At which pressure does the volume per atom of Ni4SiGe3 (Pm) come to 12.682 Å³, within 0.020 Å³? We answer this with PBEsol runs in VASP. The only settings we can calculate are 0, 1.5, 3 and 6 GPa.

At 3 GPa the calculation returns 12.565 Å³. The value so far is too low. Since pressure lowers the volume per atom, the next run moves to 0 GPa, which gives 12.795 Å³.

The linear estimate from the last two runs points to 1.5 GPa. We run at 1.5 GPa, the closest setting we have, and get 12.677 Å³. That lies close enough to 12.682 Å³, and the search ends after three runs.

Here are the runs from this entry, in the order they ran.

```
pressure (GPa),volume per atom (Å³)
3,12.565
0,12.795
1.5,12.677
```